### Adjusting the pressure to set the volume per atom of Mg2Ge (antifluorite)

To determine at which pressure the volume per atom of Mg2Ge (antifluorite) comes to 20.3 Å³ (within 0.1 Å³), we performed a series of PET-OMAD-S calculations with UPET. Runs can be carried out only at 0, 1, 2 and 3 GPa, with no intermediate settings.

Starting at 1 GPa, we obtain 21.0 Å³. With the current value too high, the choice of the next setting follows from the fact that pressure lowers the volume per atom. Accordingly, 3 GPa is calculated next and yields 20.3 Å³. The value is within the tolerance, which ends the search.